The aim was to identify, among 10 crystals of space group P4/mmm, a crystal whose volume per atom is 23.26 Å³ to within 0.60 Å³, with each candidate calculated in turn by PBEsol in Quantum ESPRESSO. The table below gives the known mean atomic mass for all candidates.

| candidate | mean atomic mass (u) |
|---|---|
| Ca2TiTaO6 | 40 |
| LiLaTi2O6 | 34 |
| La2SbP | 108 |
| Cd2AgH3O | 50 |
| TiNb2Al | 65 |
| Ca2ZrPbO6 | 47 |
| CuPbTe2 | 131 |
| KLaHf2S6 | 73 |
| BaRu2PbO6 | 64 |
| Ba3Zr2TiO9 | 52 |

For crystals of space group P4/mmm, earlier results indicate that the volume per atom is mostly larger where the mean atomic mass is higher. We use this to guide the choice.

We began with CuPbTe2, whose volume per atom comes out as 26.81 Å³. As the result is too high, La2SbP was taken next because of its lower mean atomic mass, 108 u, and it gives 30.27 Å³. Contrary to the rule of thumb, the result for La2SbP moved away from the target, which shows that the mean atomic mass alone does not determine the outcome. Being too high, this led us to a candidate with a lower mean atomic mass, namely TiNb2Al (65 u), for which the calculation gives 16.64 Å³. As the result is too low, KLaHf2S6 was taken next because of its higher mean atomic mass, 73 u, and it gives 23.67 Å³. As this value agrees with 23.26 Å³ within the tolerance, this is the crystal sought, and the search ends here.